## Search across crystals of space group Pm for a given bulk modulus

The aim is to find, among 13 crystals of space group Pm, one with a bulk modulus of 75.3 GPa within 5.0 GPa. Candidates are calculated one by one using PET-OMAD-S in UPET 0.3.1. Each candidate's volume per atom has already been calculated. The values are summarised in the table below.

```
candidate   volume per atom (Å³)
Al5GaAs2P4                 21.18
HfGe5N8                    13.06
Zr2HfIn3C6                 13.10
MgZn2CdS4                  21.36
Si3Sn4C                    21.37
AlIn5B2P8                  20.77
ZrTiV2Si4                  14.40
Pb3C                       28.85
ZnCd4HgTe6                 33.20
GeSn2Pb                    33.15
Zn4TeSeS2                  22.10
ZrHf3Si4                   16.86
AlGa3Sb3P                  26.35
```

For crystals of space group Pm, earlier calculations indicate that a lower bulk modulus mostly accompanies a larger volume per atom. The candidates are ranked accordingly.

First, Pb3C is calculated, giving 20.2 GPa. Too low. The next choice is Si3Sn4C, whose volume per atom of 21.37 Å³ is smaller, and it yields 58.8 GPa. Linear estimate for the volume per atom at the target: about 18.17 Å³. Nearest remaining candidate: ZrHf3Si4, at 16.86 Å³, giving 142.3 GPa. The last two results, joined by a straight line, indicate a volume per atom of around 20.48 Å³. The closest candidate still available is AlIn5B2P8 (20.77 Å³). Its result is 77.5 GPa. This crystal meets the target of 75.3 GPa, which concludes the search after four runs.